# Screening of crystals that contain cadmium for a set shear modulus

PBEsol calculations in VASP are run one candidate at a time to find which of 13 crystals that contain cadmium has a shear modulus of 39.42 GPa, within 1.00 GPa.

Each candidate's mean nearest-neighbour distance, known from earlier calculations, is given in the following table.

```
candidate,structure,mean nearest-neighbour distance (Å)
NaAlCd2Te4,I-42m,2.718
MgCdTe2,Cm,2.793
Cd2HgTe3,I-4m2,2.814
Ca3CdF8,Pm-3m,2.347
CdCu2SiSe4,I-42m,2.375
CdTiO3,R-3,1.950
Ca3Tl2Cd,P-3m1,3.273
ZnCd4Se2S3,Imm2,2.471
AlCd2AgSe4,I-42m,2.490
Be3CdSeS3,P3m1,2.142
CdPbSe2,R-3m,2.888
CdCo3O4,Pm-3m,2.176
Li2CdAg,F-43m,2.799
```

For crystals that contain cadmium, earlier results indicate that the shear modulus is mostly lower where the mean nearest-neighbour distance is larger, which informs the choice of candidate.

For the first candidate, ZnCd4Se2S3, the result is 18.80 GPa. Too low. Next comes CdTiO3, whose mean nearest-neighbour distance is smaller at 1.950 Å, and it gives 52.72 GPa. Using a straight line through the last two results, the target mean nearest-neighbour distance is about 2.154 Å. Among the remaining candidates Be3CdSeS3 is closest, at 2.142 Å, and yields 40.41 GPa. That value lies within the tolerance, and the search among crystals ends here after three runs.